**The minimum optical phonon frequency of NiAs (NiAs type) as a function of pressure**

The aim is to find the pressure that brings the minimum optical phonon frequency of NiAs (NiAs type) to 136.5 cm⁻¹, within 1.0 cm⁻¹. Each run is a PET-OMAD-S calculation in UPET. For reference, the available settings are 0, 2, 4 and 8 GPa, and no others.

The first run, at 4 GPa, gives 141.1 cm⁻¹. This is too high. One run does not show which way to go, so a second run is made at 2 GPa. It gives 135.9 cm⁻¹. This lies within the tolerance, so the search ends after two runs. An interpolation between the runs places an exact value of 136.5 cm⁻¹ at roughly 2.23 GPa.